### Adjusting strain along [110] under uniaxial stress to reach a target effective hole mass for HfO2 (P4_2/mnm)

We sought the strain along [110] under uniaxial stress at which the effective hole mass of HfO2 (P4_2/mnm) reaches 2.252 mₑ, within 0.010 mₑ, using PBE calculations in FLEUR. All calculations used structures that had been relaxed beforehand with PBEsol. Runs are available at 0, +1, +2 and +3 % and at no other settings.

A calculation at 0 % gives a value of 2.157 mₑ. Since the first run was made at an extreme setting and the value obtained was too low, the remaining settings all lie on one side. Of these, +1 % is the next, and it gives 2.185 mₑ. A straight line through the last two runs reaches the target at about +3.4 %. The nearest available setting is +3 %, which gives 2.441 mₑ. As the target falls between the results for +1 % and +3 %, the next run was placed at +2 %. The value obtained is 2.256 mₑ. The target of 2.252 mₑ is met at +2 %, where the value is 2.256 mₑ. This required four runs in total. Exactly 2.252 mₑ would be expected near +1.94 %, as estimated by interpolation between the runs.